### Which of the crystals that contain lanthanum has the elastic constant C13 we want

Here is how I searched the 15 crystals that contain lanthanum for one with an elastic constant C13 of 82.5 GPa, to within 2.0 GPa. Each elastic constant C13 was calculated separately with PET-OMat-S in UPET.

Each candidate's mean nearest-neighbour distance was already available from earlier calculations, and the table below lists them.

```
candidate           mean nearest-neighbour distance (Å)
LaMg2Ge2 (P-3m1)                                  2.831
La2CuRuSb4 (P-4m2)                                2.946
LaGa5Pt (P4/mmm)                                  2.770
LaPd2Ge3 (P6/mmm)                                 2.784
LaPt2Si (R-3m)                                    2.681
La4Se3 (R-3m)                                     3.034
La2Co2I (P-6m2)                                   2.839
La2MoO6 (P-31m)                                   2.060
LaMnRuSi2 (I-4m2)                                 2.574
La6AlSn (P4/mmm)                                  3.526
LaLuS3 (P3m1)                                     2.752
La2In8Co (P4/mmm)                                 3.080
LaYCo6Sn4 (P6/mmm)                                2.662
LaZn2GaAs (P4/nmm)                                2.685
LaMg2Zn2 (I4/mmm)                                 2.827
```

For crystals that contain lanthanum, earlier results show the mean nearest-neighbour distance and elastic constant C13 mostly move in opposite directions: where the mean nearest-neighbour distance is larger, the elastic constant C13 is mostly lower. That guided the choice.

For LaMg2Ge2, the first one I calculated, the result was 38.8 GPa.

Since the result was below the target, I moved to La2MoO6, with a smaller mean nearest-neighbour distance of 2.060 Å, and got 99.7 GPa.

That is too high, so next I took a crystal with a larger mean nearest-neighbour distance: LaMnRuSi2, whose mean nearest-neighbour distance is 2.574 Å. It gave 80.9 GPa.

That makes this crystal the one being looked for, and the search stops here.